### Matching a desired minimum optical phonon frequency within a set of crystals of space group Cm

To find a crystal among 10 crystals of space group Cm whose minimum optical phonon frequency is 48 cm⁻¹, within 1 cm⁻¹, we run Stillinger-Weber calculations in LAMMPS for one candidate at a time. Earlier calculations give the bulk modulus for every candidate, as listed in the following table.

```
candidate   bulk modulus (GPa)
Zn4Cd4Te7S               53.95
Zn4TeS3                  86.00
ZnHg2SeS2                65.98
Cd5HgSeS5                60.52
Zn2CdTe3                 52.37
Cd4HgTe5                 42.56
Zn2CdTe2S                67.97
ZnCdHgTe3                45.51
Cd4HgS5                  62.47
Cd4HgSe5                 53.16
```

Earlier results for crystals of space group Cm show that those with a higher bulk modulus mostly have a higher minimum optical phonon frequency. This guides the choice of the next candidate.

The search opens with Zn2CdTe2S, whose minimum optical phonon frequency is 73 cm⁻¹. Being above the target, this points to a lower bulk modulus, so we try Cd4HgTe5 at 42.56 GPa. It yields 47 cm⁻¹. That settles the search: this crystal is the one that was looked for.